This section searches 8 crystals of space group Cm for an effective electron mass of 0.14 mₑ within 0.01 mₑ. Each candidate is calculated in turn with PBE+D3(BJ) in CP2K. For the structures, we rely on a prior relaxation with PBEsol.

The following table shows the minimum direct gap of each candidate, taken from earlier calculations.

| candidate | minimum direct gap (eV) |
|---|---|
| Al2GaIn2Sb5 | 0.41 |
| Al3GaIn2N6 | 1.63 |
| AlIn5As2P4 | 0.52 |
| Rb2Ge2I3Br3 | 0.49 |
| In2SiGeO7 | 2.48 |
| Ga5InN6 | 1.28 |
| MgZnO2 | 1.87 |
| AlGaIn2O6 | 1.58 |

Earlier results establish a rule that holds for crystals of space group Cm: the minimum direct gap and the effective electron mass mostly rise together. This rule steers the search.

The first candidate is AlIn5As2P4, and its effective electron mass comes out as 0.05 mₑ. The value falls short of the target, so we move to Ga5InN6, whose minimum direct gap of 1.28 eV is larger. It gives 0.14 mₑ. With this value within the tolerance, the search has found its crystal after two runs.